### SiSn (wurtzite): determination of the pressure that yields a target mean nearest-neighbour distance

It is to be determined at which pressure the mean nearest-neighbour distance of SiSn (wurtzite) reaches 2.579 Å, within 0.002 Å. This is answered by calculations with PBEsol in VASP 6.6.1. Only the settings 0, 1, 2 and 4 GPa are available for runs.

Starting at 0 GPa, the first result is 2.592 Å. The value obtained so far is too high. Since pressure usually brings the atoms closer together, the next run is made with 2 GPa, which gives 2.566 Å. The last two runs are joined by a straight line, which meets the target at roughly 1.0 GPa. A run at 1 GPa, the nearest available setting, yields 2.578 Å. With this result inside the tolerance, the search is complete after three runs.

The runs are summarized in the following table in chronological order.

| pressure (GPa) | mean nearest-neighbour distance (Å) |
|---|---|
| 0 | 2.592 |
| 2 | 2.566 |
| 1 | 2.578 |